### The pressure that gives HfSn3O8 (P2) a chosen lattice parameter c

This entry records a search for the pressure at which HfSn3O8 (P2) attains a lattice parameter c of 5.2895 Å to within 0.0060 Å, using PET-OMat-S in UPET. For this question the available runs cover 0, 3, 6 and 12 GPa only.

The first run, at 3 GPa, gives 5.2591 Å.
Given that pressure usually shortens the lattice parameters, a result that is too low calls for a move toward 0 GPa. The run there gives 5.2885 Å.
This meets the target of 5.2895 Å within the tolerance, and the search is complete.